The pressure is sought at which Y3Pd4 (R-3) has a lattice parameter a of 13.22 Å, to within 0.01 Å. The lattice parameter a is calculated with PBE using VASP. Runs can be performed at 0, 1, 2 and 4 GPa, and at no other setting.

The search starts at 0 GPa, with a result of 13.27 Å. It is known that pressure usually shortens the lattice parameters. As the value was too high, the search moved to 1 GPa, and the result was 13.22 Å. This is within the tolerance, and the search was stopped after two runs.